Which share of Mg replaced by Ni brings the lattice parameter a of MgTe (NiAs type) to 4.17 Å, within 0.01 Å? Calculations with PBEsol, done in the unnamed plane-wave code, settle this. Only the settings 0, 66.7, 83.3 and 100 % can be computed.

First run at 83.3 %. Result: 4.04 Å. The value is too low. One run does not show the direction. A second run at 66.7 % gives 4.10 Å. Not far enough yet. Going further, to 0 %, gives 4.18 Å. The target 4.17 Å is met within the tolerance. The search ends here. Interpolating between runs, the setting for exactly 4.17 Å is about 8.3 %.